Here are 14 crystals that contain germanium. We want one whose formation energy comes to −0.42 eV/atom, within 0.10 eV/atom. Candidates are calculated one after another with LDA in VASP 6.6.1.

Each candidate's volume per atom is already known from past calculations. The table gathers them in one place.

```
candidate	volume per atom (Å³)
ZrVGe2 (P4/mmm)	17.383
W2Ge3 (I4/mmm)	14.740
Nb2MnGe (Ama2)	14.678
Pt4SiGe (P4/mmm)	15.681
Ge2Bi2Te5 (Cm)	30.719
Co2NiGe2 (P3m1)	12.156
Si3Ge2Sn3PbC3 (Cm)	19.041
GeSnTe2 (P4/mmm)	28.074
GeSnTe2S2 (Pm)	24.264
ZrGeO4 (I-4m2)	12.195
Ge3C (Imm2)	16.820
WSiGeO6 (P2)	15.532
GeSnTe2S2 (C2)	29.307
Si3Ge3N8 (Pm)	11.207
```

For crystals that contain germanium, the volume per atom and the formation energy tend to rise together. Earlier results show that a larger volume per atom mostly means a higher formation energy. The search follows that hint.

We start with Si3Ge2Sn3PbC3. The calculation gives 0.52 eV/atom. That is too high, so the next candidate should have a smaller volume per atom. The choice is Co2NiGe2, whose volume per atom is 12.156 Å³. It gives −0.27 eV/atom. The result is too high. The next pick is Si3Ge3N8, with a smaller volume per atom of 11.207 Å³. It returns −0.90 eV/atom. What the search needed was a crystal with a volume per atom between 11.207 Å³ and 12.156 Å³. Both the results so far and the rule guiding the search point to that range. Among the candidates not yet tried, none lies inside it. Co2NiGe2 came nearest, with −0.27 eV/atom.